For BaAl2In2 (Imm2), the biaxial strain in the (001) plane is varied until the density is within 0.01 g/cm³ of 5.32 g/cm³. All runs use PBEsol in GPAW 26.7.0. The permitted settings are 0, +1.2, +2.4 and +3.6 %. No other values can be requested.

Run 1: 0 %, result 5.41 g/cm³.

Value so far: too high. Physically, stretching a crystal usually lowers its density. The search therefore moves to +2.4 %, with the result 5.27 g/cm³.

From the last two points, a straight line predicts the target at about +1.5 %. Running at +1.2 %, the nearest available value, gives 5.33 g/cm³.

This is within the tolerance, and the search ends.